Screening sheets that contain mercury for a target electron affinity

Which of 10 sheets that contain mercury reaches an electron affinity of 3.72 eV within 0.04 eV? We answer this by calculating each candidate in turn with HSE06@PBE in GPAW 26.7.0. A relaxation with PBE+D3(BJ) precedes these calculations and fixes the structures.

The following table collects the band gap of the candidates, taken from earlier calculations.

\begin{tabular}{lrr}
\hline
candidate & form & band gap (eV) \\
\hline
Hg2SiO4 & 2 layers & 4.25 \\
Hg2GeO4 & 2 layers & 3.70 \\
Cd3HgBr3Cl5 & single layer & 3.88 \\
CdHgBr4 & 2 layers & 3.12 \\
HgSbS3 & single layer & 2.17 \\
Hg3B2O6 & single layer & 5.15 \\
HgSnSe2 & 3 layers & 1.16 \\
HgSO4 & single layer & 4.15 \\
Cd2HgCl6 & 2 layers & 4.03 \\
MgHgI4 & 2 layers & 2.71 \\
\hline
\end{tabular}

Earlier work on sheets that contain mercury shows the electron affinity mostly falling as the band gap rises, so candidates with a larger band gap are expected to have a smaller electron affinity.

1. For HgSbS3, the first candidate, we obtain an electron affinity of 4.67 eV.
2. The result exceeds the target. We therefore pick Cd2HgCl6, whose band gap is larger at 4.03 eV, and obtain 4.59 eV.
3. Too high. The next candidate, Hg3B2O6, has a larger band gap (5.15 eV) and yields 2.71 eV.
4. A linear estimate from the last two results suggests a band gap of about 4.55 eV. Among those left, Hg2SiO4 is nearest, at 4.25 eV. Its result is 3.73 eV.

With this result the search finds its crystal and stops after four runs.